Goal: pick, from 12 crystals of four elements, a crystal with an effective hole mass of 1.92 mₑ within 0.08 mₑ. The effective hole mass comes from GLLB-SC runs in GPAW, one candidate at a time. The crystal structures come from an earlier relaxation with r2SCAN.

Earlier calculations give the band gap of each candidate, as listed below.

```
candidate	structure	band gap (eV)
Zn4TeSe2S	P3m1	1.0
HfSnTe2Se2	C2	1.1
Ba4NbInO8	C2/m	4.3
ZnCd3Te3Se	Amm2	1.3
KYSn2O6	Amm2	3.6
AlGaIn2P4	P-4m2	2.3
Zn4TeSeS2	Pm	1.8
Mg3Cd3Te5Se	P3m1	1.5
NaCNO	R3m	8.2
YAgTeS	Pmm2	1.0
Mg3Zn3TeS5	P3m1	1.2
HfTiSi2O8	Pmmm	3.5
```

Earlier results for crystals of four elements show that a larger band gap mostly goes with a larger effective hole mass. This guides the choice of the next candidate. First, HfSnTe2Se2 yields 0.72 mₑ. The result falls short of the target. We move to a larger band gap and take Ba4NbInO8 (4.3 eV), which yields 1.90 mₑ. The result lies within the tolerance, so this is the crystal we look for, found after two runs.